**Which biaxial strain in the (010) plane gives ZrHf2Al (Pmm2) the strain normal to the plane we want?**

I want the strain normal to the plane of ZrHf2Al (Pmm2) to come to 0.667 %, within 0.100 %, and I search for the biaxial strain in the (010) plane that achieves this with PBEsol calculations in VASP. For this exercise, runs are possible at -1.6, -0.8, +0.8 and +1.6 % only.

Starting at -1.6 %, I obtain 1.356 %. The value so far is too high. Since a crystal that is stretched in a plane usually gets thinner across it, I know which side to search on, and I try +0.8 % next. It gives -0.721 %. The linear estimate from the last two runs is about -0.80 %. I use -0.8 %, the nearest available setting, which gives 0.695 %. This meets the target of 0.667 % within the tolerance, and the search stops.

All runs from this section appear in the table below, in the same order as I made them.

```
strain (%)	normal strain (%)
-1.6	1.356
0.8	-0.721
-0.8	0.695
```